**Tuning the band gap of SrSe (rock salt) by share of Se replaced by S**

We look for the share of Se replaced by S at which the band gap of SrSe (rock salt) reaches 2.17 eV, within 0.01 eV, using PBEsol in GPAW. The available settings are 0, 50, 75 and 100 %, and runs are limited to these.

A first run at 0 % returns 2.07 eV. Because the first run already sat at one end of the range and came out too low, the search can only move to one side. With 75 %, the result is 2.25 eV. Drawing a straight line through the last two points puts the target near 42 %. We run the closest available setting, 50 %, and get 2.17 eV. The target of 2.17 eV is thus met within the tolerance after three runs.